Pressure needed for a given elastic constant C12 in LiNbO3 (R3c)

Calculations with PBEsol, run in VASP 6.6.1, were used to find the pressure that brings the elastic constant C12 of LiNbO3 (R3c) to 121 GPa, allowing a deviation of 3 GPa. For this question the available runs cover 0, 4, 8 and 16 GPa only.

The opening run is made at 0 GPa and comes out at 61 GPa. The opening run sat at the end of the available range and fell short of the target. Only one direction is left to try, so 4 GPa follows, with a result of 78 GPa. A straight line through the last two runs reaches the target at about 14.1 GPa. The nearest available setting is 16 GPa, which gives 123 GPa. The value is close enough to the target of 121 GPa, which ends the search after three runs.

The following table gathers all of these runs in the order in which they were carried out.

```
pressure (GPa),C12 (GPa)
0,61
4,78
16,123
```